We look for a crystal among 11 crystals that contain oxygen whose density is 7.2 g/cm³, to within 0.1 g/cm³. Each candidate is calculated in turn with r2SCAN+rVV10, using the unnamed code. Known values of the mean atomic mass for the candidates are collected in this table.

```
candidate     structure  mean atomic mass (u)
Sr2ZrTiO6          I4/m                    41
MoO3             P2_1/m                    36
MgZnAl2Ga2O8       Imm2                    29
Hf2SiSnO8          Cmm2                    53
TiTaMo2O8          Pmm2                    46
Ba2TaFeO6         Fm-3m                    61
Ba2HfTiO6          Pmm2                    60
MgHfO3              R3c                    50
HfSiO4           I4_1md                    45
Cs4AgAu3O4         Fmm2                   108
GeSnO2             P4mm                    56
```

For crystals that contain oxygen, previous results indicate that the density is mostly higher where the mean atomic mass is higher. This trend is used to choose candidates.

A first calculation, for MoO3, yields 4.8 g/cm³. That is below the target, so we choose Ba2HfTiO6, whose mean atomic mass of 60 u is higher. It gives 7.2 g/cm³. It matches the target of 7.2 g/cm³ within the tolerance, and the search stops after two runs.